This search looks for the strain along [001] under uniaxial stress at which the volume per atom of BaCuRuAs2 (I-4m2) comes to 21.55 Å³, within 0.01 Å³, using r2SCAN in the unnamed code. Our setup supports runs at 0, +1, +2 and +3 % only.

The first run, at +2 %, gives 21.48 Å³.

The current result is too low, and stretching a crystal usually gives it more volume. The next run therefore uses +3 % and yields 21.55 Å³. That is within the tolerance, which ends the search after two runs.